# The density of crystals of space group Cm that contain antimony: a search for a target value

Which crystal should we pick? The candidates are 11 crystals of space group Cm that contain antimony. The goal is a density of 5.130 g/cm³, within 0.030 g/cm³. We compute the density of each candidate separately, with SevenNet-l3i5 in SevenNet.

Each candidate's mean atomic mass is known in advance. The table gives it:

| candidate | mean atomic mass (u) |
|---|---|
| AlIn4SbAs4 | 90.8 |
| AlGa4SbAs2P2 | 63.9 |
| Al6Sb3As2P | 59.0 |
| GaIn5Sb5P | 107.0 |
| Al2Ga2InSbAs4 | 73.0 |
| GaInSbP | 84.3 |
| AlGa3In2Sb6 | 99.7 |
| AlGa2InSb3As | 90.2 |
| AlGa4SbAs4 | 72.7 |
| AlGaIn3Sb5 | 105.0 |
| BiSb5As6 | 105.6 |

Among crystals of space group Cm that contain antimony, a higher mean atomic mass mostly goes with a higher density. This guides our choice.

Candidate one is AlGa4SbAs2P2, with a result of 4.509 g/cm³. With the result below the target, the search moved to GaInSbP, whose mean atomic mass is higher at 84.3 u, and obtained 5.006 g/cm³. Fit a straight line to the last two points. The target falls at a mean atomic mass of roughly 89.4 u. We pick AlGa2InSb3As (90.2 u), the nearest one left. We get 5.028 g/cm³. To bring the value up, the next candidate has a higher mean atomic mass: AlIn4SbAs4 (90.8 u). The result is 5.075 g/cm³. Since the value is too low, a crystal with a higher mean atomic mass is chosen next. This is AlGa3In2Sb6, with 99.7 u, and it gives 5.147 g/cm³. Target met. The result for AlGa3In2Sb6 is 5.147 g/cm³. The search took five runs in all.